Question: which of 14 cadmium-doped crystals that contain nitrogen has a maximum gap near the Fermi level of 1.3 eV, within 0.1 eV? The maximum gap near the Fermi level is calculated for one candidate at a time with r2SCAN in the unnamed plane-wave code. Earlier calculations give the following change in volume per atom for the candidates.

```
candidate,crystal structure,defect,change in volume (%)
Al2GaN3,P3m1,"Cd-doped, cell of 48 atoms",1.90
GaAl3N4,Pm,"Cd-doped, cell of 32 atoms",2.92
Sc2InN3,P-3m1,"Cd-doped, cell of 48 atoms",0.28
Al2GaB2N5,R3m,"Cd-doped, cell of 40 atoms",1.86
MgGa2SiN4,I-42m,"Cd-doped, cell of 40 atoms",1.94
Si3N4,P6_3/m,"Cd-doped, cell of 42 atoms",3.63
ScAl2GaN4,Pm,"Cd-doped, cell of 32 atoms",2.39
GaAlN2,Cm,"Cd-doped, cell of 36 atoms",2.56
Si2N2O,Cmc2_1,"Cd-doped, cell of 40 atoms",2.40
ZnCN2,I-42d,"Cd-doped, cell of 48 atoms",2.01
GaN,zinc blende,"Cd-doped, cell of 32 atoms",2.20
Sc3In2N5,C2/m,"Cd-doped, cell of 30 atoms",0.33
YAl4N5,C2/m,"Cd-doped, cell of 60 atoms",1.38
AlGa2In3N6,P3m1,"Cd-doped, cell of 36 atoms",1.92
```

For cadmium-doped crystals that contain nitrogen, change in volume per atom and maximum gap near the Fermi level have mostly risen together in earlier results: a larger change in volume per atom, a larger maximum gap near the Fermi level. Candidates are picked accordingly.

First candidate: Cd-doped ZnCN2, with a maximum gap near the Fermi level of 3.7 eV. A smaller change in volume per atom should lower the result. Candidate Cd-doped Sc2InN3 (0.28 %) gives 1.2 eV. That matches the target within tolerance. The search ends with this crystal.